# Finding the pressure that gives Zn4SeS3 (P-43m) a target density

At which pressure does the density of Zn4SeS3 (P-43m) come to 5.2 g/cm³, within 0.1 g/cm³? This was determined from PBEsol calculations in VASP 6.6.1. Apart from 0, 5, 10 and 15 GPa, no settings are accessible to the runs.

Starting at 0 GPa, the result is 4.5 g/cm³. The value so far is too low. Since pressure raises the density, the next run uses 10 GPa, which gives 5.0 g/cm³. The linear estimate based on the last two points is about 14.0 GPa. Since 15 GPa is the nearest setting that can be used, it was run next and yields 5.2 g/cm³. The target of 5.2 g/cm³ is thus met within tolerance, and the search stops here.